At which share of In replaced by Al does the mean nearest-neighbour distance of In2SbP (Cm) reach 2.57 Å, within 0.01 Å? Calculations with PBE in VASP 6.6.1 answer this. We are restricted to the settings 0, 25, 50, 75 and 100 %, since these are the only ones for which calculations can be run.

Starting at 50 %, we find 2.53 Å.

Too low, then. To learn which way the value moves, a second run is made at 0 %, yielding 2.66 Å.

Drawing a straight line through the last two results, we expect the target at about 35 %. The closest setting we can use is 25 %. It gives 2.57 Å.

This is close enough to the target, and no further run is needed.